### Searching crystals that contain niobium for a target elastic constant C12

Using PBE+D3(BJ) in VASP, we calculate the elastic constant C12 of 12 crystals that contain niobium one by one until we find a value within 1.00 GPa of 62.51 GPa. The formation energies of the candidates, known from earlier calculations, are as follows:

```
candidate          formation energy (eV/atom)
NbS2 (CdI2 type)                      -1.1423
NbSeS (P6_3mc)                        -1.0052
NbSbN2Cl2 (R3m)                       -0.6464
NbWSe2S2 (P3m1)                       -0.8643
NbTeSe (P6_3mc)                       -0.6309
NbWTeSe3 (P3m1)                       -0.5565
NbTeSe (P-3m1)                        -0.6274
NbS2 (P6_3/mmc)                       -1.1746
NbS2 (R3m)                            -1.1655
Nb2TeS3 (P3m1)                        -0.9666
Nb2SeS3 (P3m1)                        -1.0936
TaNbW2Se8 (P-6m2)                     -0.6791
```

Among crystals that contain niobium, a higher formation energy has mostly gone with a lower elastic constant C12 in earlier results, and this guides which candidate to try next. First up is NbTeSe (P-3m1), with a calculated elastic constant C12 of 34.42 GPa. Too low. We move to a crystal with a lower formation energy, namely NbS2 (P6_3/mmc) (-1.1746 eV/atom), which gives 66.23 GPa. A straight line through the last two results suggests a formation energy near -1.1106 eV/atom. Nb2SeS3, at -1.0936 eV/atom, is the nearest remaining candidate and yields 60.00 GPa. The last two results, joined by a straight line, indicate a formation energy of about -1.1262 eV/atom. The next candidate is therefore NbS2 (CdI2 type), whose formation energy of -1.1423 eV/atom is closest, and the calculation gives 33.10 GPa. With NbS2 (CdI2 type), the value moved further from the target, which the rule of thumb did not predict. Formation energy alone is not enough, so we keep searching. Since the value is too low, the next choice is NbS2 (R3m), whose formation energy of -1.1655 eV/atom is lower. It yields 62.28 GPa. This crystal falls within the tolerance of the target, so the search ends with it.